The density of MoTeSe (P6_3mc) depends on the biaxial strain in the (0001) plane. Using PBE+D3(BJ) in GPAW, we search for the setting that brings it to 7.93 g/cm³, within 0.02 g/cm³. Each run must use one of the following settings: -1.6, -0.8, 0, +0.8 and +1.6 %.

We begin at 0 % and obtain 7.73 g/cm³. The value obtained so far is too low. Since stretching a crystal usually lowers its density, the next run uses -0.8 %, which gives 7.82 g/cm³. The last two runs suggest, by a linear estimate, a setting of about -1.78 %. The closest one available is -1.6 %, and it yields 7.92 g/cm³. The result falls within the tolerance, and the search stops after three runs.